## Which of the crystals that contain magnesium has the volume per atom we need

The question for this entry: which of 13 crystals that contain magnesium has a volume per atom of 18.91 Å³, within 0.70 Å³? We calculate the volume per atom with PBE+D4 in CP2K 2026.2, one candidate at a time.

The candidates and their known mean atomic mass are listed in the table below.

| candidate | structure | mean atomic mass (u) |
|---|---|---|
| MgZn2CdO4 | Amm2 | 41.4 |
| MgTe | NiAs type | 76.0 |
| MgCdS2 | R-3m | 50.2 |
| Mg4ZnCd3Te8 | R3m | 95.0 |
| Mg4Ag3Au | Im-3m | 77.2 |
| Mg2PCl | P-6m2 | 28.8 |
| MgZnSe2 | Cm | 61.9 |
| LiMg2Ag3 | P-3m1 | 63.2 |
| MgZnSe2 | R3m | 61.9 |
| Rb2MgZnF6 | P4/mmm | 37.5 |
| Mg3ZnHg2S6 | P3m1 | 61.0 |
| MgZnO2 | P-4m2 | 30.4 |
| MgZn3CdTe5 | R3m | 97.1 |

For crystals that contain magnesium, earlier results show a volume per atom that is mostly larger where the mean atomic mass is higher. We let this guide which candidate to try.

Our first calculation is for MgZn2CdO4: 13.83 Å³. That is too low, so next we take a crystal with a higher mean atomic mass: Mg3ZnHg2S6, whose mean atomic mass is 61.0 u. It gives 23.46 Å³. The linear estimate says a mean atomic mass of about 51.7 u. We pick MgCdS2, whose mean atomic mass of 50.2 u is the closest available, and obtain 18.74 Å³. That meets the target of 18.91 Å³ within the tolerance, and the search stops here.